Finding the biaxial strain in the (0001) plane that gives Ga3InSe3S (P3m1) the volume per atom we want

We run the unnamed code with PBE+D3(BJ) on Ga3InSe3S (P3m1) and change the biaxial strain in the (0001) plane until the volume per atom lands on 24.847 Å³, within 0.070 Å³. The runs are limited to -2, -1, 0, +1 and +2 %, and nothing in between.

Our first try is at -1 %, and it comes out at 24.495 Å³. Right now we are too low. Here the physics helps: stretching a crystal usually gives it more volume. That points us to 0 %, which gives 24.833 Å³. The run at 0 % gives 24.833 Å³, and that meets the target.